# Finding the pressure that gives GaTe (P6_3/mmc) the wanted density

What we want is the pressure at which GaTe (P6_3/mmc) has a density of 6.416 g/cm³, give or take 0.050 g/cm³. To find it, we run rev-vdW-DF2 calculations in VASP. The runs available to us cover 0, 2, 4, 6 and 8 GPa, and nothing in between.

First we try 0 GPa, which gives 5.327 g/cm³.

So far the result is too low. We know that pressure raises the density. That points us to 4 GPa, which comes out at 5.967 g/cm³.

From a linear estimate based on the last two runs, the target should be near 6.8 GPa, so the next run is at 6 GPa, the nearest available, giving 6.189 g/cm³.

A linear estimate from the last two runs points to about 8.0 GPa. Taking the nearest available setting, 8 GPa, we get 6.388 g/cm³.

Here the result is inside the tolerance, and the search is done after four runs.

Now lining up the runs in the order they were made gives the following table.

| pressure (GPa) | density (g/cm³) |
|---|---|
| 0 | 5.327 |
| 4 | 5.967 |
| 6 | 6.189 |
| 8 | 6.388 |